## The minimum direct gap of AlN (wurtzite) as a function of strain along [11-20] under uniaxial stress

The question is this. At which strain along [11-20] under uniaxial stress does the minimum direct gap of AlN (wurtzite) reach 5.73 eV, within 0.01 eV? We answer it with calculations using HSE06 in PySCF 2.15.1. These results rest on structures relaxed with PBE, which is another method than the one used here. Not every setting can be computed. The runs are limited to -2.25, -1.5, -0.75 and 0 %.

At 0 %, the starting point, the value comes out as 5.55 eV.
The opening run, at one extreme of the settings, fell short of the target. Because of this, only settings on one side are left. We try -1.5 % next and obtain 5.67 eV.
A straight line through the last two runs reaches the target at about -2.25 %. The nearest available setting is -2.25 %, which gives 5.73 eV.
That is close enough to 5.73 eV, and we can stop here.